This entry determines the strain along [11-20] under uniaxial stress at which ZnGeO3 (R3c) attains a maximum zone-centre phonon frequency without LO shift of 756.59 cm⁻¹, within a tolerance of 1.00 cm⁻¹. The calculations use r2SCAN and were run in the unnamed code. It should be understood that results can be obtained solely at -2, -1, 0, +1 and +2 %.

At 0 %, the starting point, the result is 750.86 cm⁻¹. As the result is too low and its dependence on the setting is not yet known, a second run is carried out at −1 %. The value obtained is 756.47 cm⁻¹. It agrees with the target of 756.59 cm⁻¹ within the tolerance, which concludes the search.